Which of 16 crystals that contain aluminium has an effective hole mass of 0.55 mₑ, within 0.05 mₑ? The effective hole mass is calculated with PBE in VASP 6.6.1, one candidate at a time. The table lists the band gap of each candidate from earlier calculations.

| candidate | structure | band gap (eV) |
|---|---|---|
| Al6GaInB4As12 | P1 | 0.5 |
| Al3GaSbAs3 | R3m | 0.6 |
| AlIn5P6 | Pm | 0.8 |
| AlAuO3 | C2/c | 1.4 |
| Al2Ga2SbAs3 | Fmm2 | 0.5 |
| Al5AsP4 | I-4 | 1.6 |
| Al4BP5 | Cm | 1.2 |
| AlGaSbP | I2_12_12_1 | 0.4 |
| Al3Ga2BN6 | P31m | 3.2 |
| ScAlGa2In2N6 | Cm | 1.2 |
| Y2AlGaO6 | R-3 | 4.7 |
| Li3Al2GaO6 | C2/m | 4.9 |
| Sc4AlInN6 | Pmmn | 0.9 |
| YSc2Al2N5 | R-3m | 0.5 |
| AlInBAs2P | C222_1 | 0.5 |
| Zn3AlGaO6 | R3m | 1.2 |

The choice is guided by earlier results for crystals that contain aluminium: where the band gap is larger, the effective hole mass is mostly larger as well. First comes Al6GaInB4As12, which gives 0.17 mₑ. The value is too low, so Al5AsP4 is tried next for its larger band gap of 1.6 eV. It gives 0.33 mₑ. A straight line through the last two results puts the target at a band gap of about 3.1 eV. Of the crystals left, Al3Ga2BN6 comes nearest (3.2 eV), and it gives 0.58 mₑ. That meets the target of 0.55 mₑ, and the search stops after three runs.